Suppose we need an effective electron mass of 0.34 mₑ, within 0.02 mₑ, and have 13 crystals of space group Pmmm that contain oxygen to choose from. Using PBE in VASP 6.6.1, we calculate the effective electron mass of one candidate after another. Earlier calculations give the band gap of each candidate:

```
candidate   band gap (eV)
ZrGeO4               0.84
Si2SnCO8             0.32
SrMgHfTiO6           2.02
RbHf2AlSO5           1.92
BaSrZrHfO6           3.40
Sc2TaNbO8            2.18
BaCaZrHfO6           3.36
HfSi2PbO8            0.34
Hf3GeO8              1.47
BaSrZrPbO6           1.37
SiGeO4               2.60
SrHfTiPbO6           2.28
BaMgZrHfO6           1.87
```

Earlier results for crystals of space group Pmmm that contain oxygen show that those with a larger band gap mostly have a larger effective electron mass. We use this to guide the choice.

Candidate one is BaMgZrHfO6, and its effective electron mass is 0.39 mₑ. Since the value is too high, the next candidate has a smaller band gap: Hf3GeO8 with 1.47 eV, giving 0.34 mₑ. This crystal meets the target within the tolerance, and the search ends after two runs.